The search covers 11 crystals of four elements and stops at one whose formation energy is -0.9281 eV/atom, within 0.1000 eV/atom. Calculations use MACE-MPA-0 in MACE, one candidate per run. The table below collects the mean nearest-neighbour distance of all candidates, as obtained in earlier calculations.

| candidate | structure | mean nearest-neighbour distance (Å) |
|---|---|---|
| Al2NiCuRu | I4mm | 2.4796 |
| IrRuSiGe | P4mm | 2.5508 |
| CuAuSi4Sn4 | C2 | 2.5717 |
| NbAlPb2O6 | Pmm2 | 2.0346 |
| PdIr3SiGe3 | Pm | 2.4636 |
| SrTi2PbO6 | I4mm | 2.0435 |
| Sr2ZrHfO6 | Pmm2 | 2.1891 |
| Al4AsPO3 | P-6m2 | 2.2144 |
| HfTiS2O2 | Cmmm | 2.1893 |
| Nb4CS2N | P-3m1 | 2.2940 |
| Al4GaAsP4 | Cm | 2.3849 |

Earlier results for crystals of four elements show that those with a larger mean nearest-neighbour distance mostly have a higher formation energy. The search uses this to choose the next candidate.

For SrTi2PbO6, the first candidate, the result is -2.8841 eV/atom.

Too low. The next candidate, Al4GaAsP4, has a larger mean nearest-neighbour distance of 2.3849 Å and gives -0.5668 eV/atom.

A straight line through the last two results puts the target at a mean nearest-neighbour distance of about 2.3317 Å. Of the remaining candidates, Nb4CS2N comes nearest, at 2.2940 Å, and gives -0.9075 eV/atom.

With this value inside the tolerance, the crystal is the one sought, and the workflow finishes after three runs.